Finding a chosen maximum zone-centre phonon frequency without LO shift among crystals of space group P3m1

The aim is to find, among 11 crystals of space group P3m1, a crystal whose maximum zone-centre phonon frequency without LO shift is 325.50 cm⁻¹, to within 20.00 cm⁻¹. Candidates are calculated one after the other using r2SCAN in the unnamed code.

Here are the candidates together with their mean nearest-neighbour distance, as found in earlier calculations.

| candidate | mean nearest-neighbour distance (Å) |
|---|---|
| ZrTaCN | 2.235 |
| BeCd5Te4Se2 | 2.664 |
| Cd4Se3S | 2.612 |
| NiIrRu2 | 2.571 |
| TaNbSi | 2.536 |
| Pb6Te2Se3S | 3.105 |
| Al3Ga2InSb6 | 2.683 |
| TiNb2MoN4 | 2.182 |
| InAuPdSb | 2.765 |
| MgGePN | 2.016 |
| Zn3HgTe2Se2 | 2.554 |

In earlier results for crystals of space group P3m1, the ones with a larger mean nearest-neighbour distance mostly had a lower maximum zone-centre phonon frequency without LO shift. This serves as a guide for the search.

1. First up is TaNbSi, with a result of 428.52 cm⁻¹.
2. Since the result is above the target, a crystal with a larger mean nearest-neighbour distance comes next. Al3Ga2InSb6, at 2.683 Å, gives 326.63 cm⁻¹.

This is the crystal that was being looked for, so the search ends here.